To find the strain along [110] under uniaxial stress that gives Al2CoNi2Ge (P4mm) a density of states near the Fermi level of 0.53 states/eV per atom (within 0.01 states/eV per atom), I ran VASP 6.6.1 with PBE at several settings. We can only run it at -2.4, -1.2, 0, +1.2 and +2.4 %.

I began with a run at 0 %. It came out at 0.48 states/eV per atom.

That is too low. One run doesn't tell which way to go, so I ran a second one at +1.2 %. It gave 0.51 states/eV per atom.

A linear estimate from the last two runs puts the target near +2.0 %. I used +2.4 %, the closest setting available. The result was 0.53 states/eV per atom.

This lies within the tolerance of the target. The search took three runs.